I want to know at what share of V replaced by Nb the lattice parameter a of V3As (Pm-3n) comes to 5.0699 Å, within 0.0200 Å, and I determine this from PBEsol calculations run in the unnamed plane-wave code. Only the following settings can be run: 0, 33.3, 50, 83.3 and 100 %.

At 83.3 % the result is 5.0263 Å.

The value is below the target. With only one point I cannot tell which way to move, so I ran a second calculation at 100 %, which gives 5.0828 Å.

This value is acceptable, and I stopped the search.